Here is the question. At which biaxial strain in the (001) plane does the volume per atom of WSi2 (I4/mmm) reach 13.666 Å³, within 0.030 Å³? We answer it with PBE calculations in Quantum ESPRESSO. The catch is that runs exist for -2.4, -1.6, -0.8 and 0 % and for nothing in between.

First try: -0.8 %. That gives 13.489 Å³. Right now we are too low. From physics, stretching a crystal usually gives it more volume. So the next run should use 0 %. That run gives 13.667 Å³. This meets the target 13.666 Å³ within the tolerance. No more runs are needed. If we interpolate between the runs, we get about -0.004 % for exactly 13.666 Å³.